## Dependence of the Fermi velocity of GeSn2C (P3m1) on strain along [0001] under uniaxial stress

Calculations with PBEsol in GPAW 26.7.0 are used to find the strain along [0001] under uniaxial stress at which the Fermi velocity of GeSn2C (P3m1) is 4.00 ×10⁵ m/s, within 0.02 ×10⁵ m/s. All values refer to crystal structures that had been relaxed with PBE in an earlier step. Only the settings -1, 0, +1 and +2 % are accessible to the calculations.

The initial run is made at 0 % and yields 3.90 ×10⁵ m/s. This is too low, and a single run does not show in which direction to move. A second run is therefore made at −1 %, giving 3.80 ×10⁵ m/s. Linear estimation from the last two results places the target near +1.0 %. The closest setting available is +1 %, where the value is 4.01 ×10⁵ m/s. The target, 4.00 ×10⁵ m/s, is thus reached within the tolerance after three runs.